# Screening crystals that contain tin for a target formation energy

The task is to find, among 11 crystals that contain tin, a crystal whose formation energy is -1.442 eV/atom to within 0.070 eV/atom. Each candidate is calculated separately using GPAW with PBEsol. Earlier calculations already provide the volume per atom of each candidate. I list these values here.

```
candidate    structure  volume per atom (Å³)
Ge4SnPb3         P-43m                  30.6
SiGeSn            C2/m                  25.3
TaSnS2        P6_3/mmc                  20.4
NiAg2Sn         P4/nmm                  16.1
InCu2AuSn2        I4mm                  19.1
SiGe7Sn4          P3m1                  26.4
SnSiO4          I4_1md                  10.0
V3Ge4Sn          P-43m                  23.6
InPd2Sn         P4/mmm                  17.5
TiSn2BiO6        Fm-3m                  13.8
Cs2Sn2Br5Cl     Pmc2_1                  35.1
```

Among crystals that contain tin, earlier results show that a larger volume per atom mostly goes with a higher formation energy. I let this guide which candidate to try. I started with InPd2Sn. Its formation energy comes out as -0.475 eV/atom. Above target, so the next candidate is SnSiO4, with a smaller volume per atom of 10.0 Å³. It gives -2.126 eV/atom. From a linear estimate over the last two runs, the volume per atom should be about 13.1 Å³. The closest remaining candidate is TiSn2BiO6 at 13.8 Å³, which gives -1.478 eV/atom. This is the crystal I was looking for, so the search ends after three runs.